For ZrO2 (Pca2_1) we search for the biaxial strain in the (100) plane that gives a density of 6.15 g/cm³ within 0.01 g/cm³. Each run is a PBEsol calculation in VASP. Calculations can be done at -1, 0, +1 and +2 %, and at no other setting.

The first run, at 0 %, gives 6.07 g/cm³. The value so far is too low. Since stretching a crystal usually lowers its density, the next setting to try is -1 %, which gives 6.15 g/cm³. The result lies within the tolerance, and we stop the search at this point.